The question here is which biaxial strain in the (001) plane brings the density of InCuSe2 (I-42d) to 5.43 g/cm³ within 0.01 g/cm³, and we address it with SevenNet-l3i5 in SevenNet. Only the settings 0, +1, +2 and +3 % were available for the calculations, and any answer must be drawn from them.

A first calculation at 0 % gives 5.50 g/cm³.
The value so far was too high. Because stretching a crystal usually lowers its density, the next run used +2 %, which gave 5.43 g/cm³.
This meets the target of 5.43 g/cm³ within the tolerance, and the search stops.